This search looks among 10 crystals that contain oxygen for one with a band gap of 1.8 eV, within 0.2 eV. Candidates are calculated one by one with PBE in VASP 6.6.1. The structures used here were relaxed with r2SCAN before these calculations were made.

The table below gives the mean atomic mass of each candidate, which is already known.

| candidate | mean atomic mass (u) |
|---|---|
| YScO3 (R-3c) | 36.37 |
| In2O3 (P-4m2) | 55.53 |
| HfNb2Pb3O9 (Cmmm) | 75.33 |
| LaB2ClO4 (P-1) | 32.50 |
| Li3Al2GaO6 (C2/m) | 20.04 |
| LaMnSbO (P4/nmm) | 82.90 |
| Zn4SiSnO8 (I-4) | 38.31 |
| SiSn3O8 (P2) | 42.68 |
| IrWO5 (Amm2) | 65.15 |
| YScO3 (Imma) | 36.37 |

Earlier results for crystals that contain oxygen show a trend. Those with a higher mean atomic mass mostly have a smaller band gap. We use this to guide the choice.

1. HfNb2Pb3O9 is the first candidate. It gives 0.0 eV.
2. The result is below the target. The next choice is In2O3, with a lower mean atomic mass of 55.53 u. It gives 0.0 eV.
3. Since the value is too low, we move to a lower mean atomic mass. The candidate is Zn4SiSnO8 (38.31 u), which gives 1.8 eV.

Zn4SiSnO8 meets the target with 1.8 eV. This took three runs.